Which of the 8 crystals of space group Pnma that contain germanium has a minimum direct gap of 0.58 eV, within 0.09 eV? We calculate the minimum direct gap of one candidate after another with r2SCAN in VASP. The following table gives the mean nearest-neighbour distance of every candidate, as found in earlier calculations.

```
candidate  mean nearest-neighbour distance (Å)
Ca3GeS                                   2.801
MgGeO3                                   1.920
Sr2Ge                                    3.208
CaGeO3                                   1.988
ZnGeO3                                   1.917
Ca2Ge                                    3.032
CsGeI3                                   3.125
MgGeO2                                   1.904
```

Since earlier results for crystals of space group Pnma that contain germanium show that a larger mean nearest-neighbour distance mostly comes with a smaller minimum direct gap, we choose the next candidate with this in mind.

For the first candidate, MgGeO3, the calculation gives 3.88 eV. Since the result is above the target, we turn to a crystal with a larger mean nearest-neighbour distance, namely Sr2Ge (3.208 Å). It gives 0.67 eV. We have therefore found the crystal in question and can stop here.